The shear strain between [1-100] and [11-20] is varied until the minimum direct gap of Al4C3 (R-3m) comes to 1.845 eV, within 0.006 eV. The runs use PBEsol in VASP. The search is limited to the settings 0, +1.2, +2.4 and +3.6 %, since runs are possible there and nowhere else.

The search starts at 0 %. The result is 1.922 eV. The first run used a setting at one end of the range, and its result was too high. Only settings on one side of it remain. The next run uses +2.4 % and gives 1.844 eV. That lies within the tolerance around the target of 1.845 eV. The search stops here.